At what pressure does Al4InSb5 (R3m) have a lattice parameter a of 4.3872 Å, within 0.0040 Å? This is determined by calculation, using PBEsol in VASP. Calculations can only be run at the following settings: 0, 1, 2 and 3 GPa.

We began at 2 GPa, which gives 4.3618 Å.

The value so far is too low. Since pressure usually shortens the lattice parameters, the next setting is 0 GPa, on the side this indicates. It gives 4.4147 Å.

Drawing a straight line through the two most recent results puts the target near 1.0 GPa. At 1 GPa, the closest available setting, the result is 4.3868 Å.

This is within tolerance of the target, so the search ends after three runs.